Among 12 crystals of three elements, we looked for a maximum atomic spin moment of 6.99 μB to within 0.20 μB, calculating one candidate at a time with PBE+U in VASP 6.6.1. Earlier calculations had given the volume per atom for every candidate, as shown in the following table.

```json
[
  {"candidate": "EuHgCl4 (I4_1/a)", "volume per atom (Å³)": 28.6},
  {"candidate": "ZnNi6O8 (P-1)", "volume per atom (Å³)": 13.1},
  {"candidate": "In2Ni2O5 (Cmcm)", "volume per atom (Å³)": 13.2},
  {"candidate": "BeNi2O4 (spinel)", "volume per atom (Å³)": 8.8},
  {"candidate": "ZnNi4O5 (C2/m)", "volume per atom (Å³)": 9.5},
  {"candidate": "SrCr2F10 (C2)", "volume per atom (Å³)": 17.1},
  {"candidate": "BaV3O6 (R3m)", "volume per atom (Å³)": 11.5},
  {"candidate": "Ca3V2O8 (C2/m)", "volume per atom (Å³)": 13.7},
  {"candidate": "SrEuSn3 (Pnna)", "volume per atom (Å³)": 34.8},
  {"candidate": "CsNi2F6 (Fd-3m)", "volume per atom (Å³)": 15.2},
  {"candidate": "Gd2GeAs2 (Ibam)", "volume per atom (Å³)": 26.6},
  {"candidate": "EuCdAu (Pnma)", "volume per atom (Å³)": 26.3}
]
```

We used a trend from earlier results for crystals of three elements: those with a larger volume per atom mostly have a larger maximum atomic spin moment. A first calculation for ZnNi4O5 gave 1.75 μB. Since the result was too low, we chose Gd2GeAs2, with a larger volume per atom (26.6 Å³). Its result was 6.91 μB. The result was within the tolerance, and the search ended with this crystal.